# Adjusting share of Si replaced by Sn to obtain a given bulk modulus for SiGe (zinc blende)

At which share of Si replaced by Sn does the bulk modulus of SiGe (zinc blende) come to 72 GPa, within 1 GPa? I settle this with PET-OMat-S calculations in UPET 0.3.1. My calculations are restricted to the settings 0, 25, 50, 75 and 100 %, so I cannot evaluate any value in between.

Run 1 is at 50 %. It gives 55 GPa. Too low so far. Since a single point does not tell me the direction, I run at 0 % as well and obtain 72 GPa. This is within the tolerance, so I stop here.